Biaxial strain in the (001) plane as a control on the density of Sr2TiRuO6 (P4/mmm)

Calculations with MACE-MPA-0 in MACE 0.3.16 serve to locate the biaxial strain in the (001) plane at which Sr2TiRuO6 (P4/mmm) reaches a density of 5.61 g/cm³, within 0.01 g/cm³. Only the settings -0.8, 0, +0.8 and +1.6 % were available for the runs.

Starting at -0.8 %, the calculation gives 5.66 g/cm³. So far the result is too high, and because stretching a crystal usually lowers its density, the search moves to 0 %. There the calculation gives 5.61 g/cm³. This is within the tolerance, and the search ends after two runs.